# Searching crystals that contain oxygen for a chosen transverse speed of sound

Our target is a transverse speed of sound of 5.00 km/s, with a tolerance of 0.05 km/s, somewhere among 10 crystals that contain oxygen. We calculate the candidates one by one with MACE-MPA-0 in MACE 0.3.16. We already have the mean atomic mass for all candidates, as listed here.

```
candidate      structure  mean atomic mass (u)
YSb5O12             R-3m                    49
NaSr6LiIr2O12        R32                    51
Sc3InO6               Pc                    35
ZrHfTiGeO8          Pmmm                    43
LaSc2BO6             R32                    34
IrRuO4              Cmmm                    60
Zr3Hf4TiO4            Cm                    92
CaMgSn2O6             R3                    40
KScTi2O6           Fm-3m                    28
Li3Al2GaO6          P31m                    20
```

To choose the next candidate, the workflow relies on earlier results for crystals that contain oxygen: in these, a higher mean atomic mass mostly comes with a lower transverse speed of sound.

We start with CaMgSn2O6, which gives 3.48 km/s.

The result is below the target. We move to a crystal with a lower mean atomic mass, KScTi2O6 at 28 u, and obtain 4.99 km/s.

That settles it after two runs: this crystal is the one we were looking for.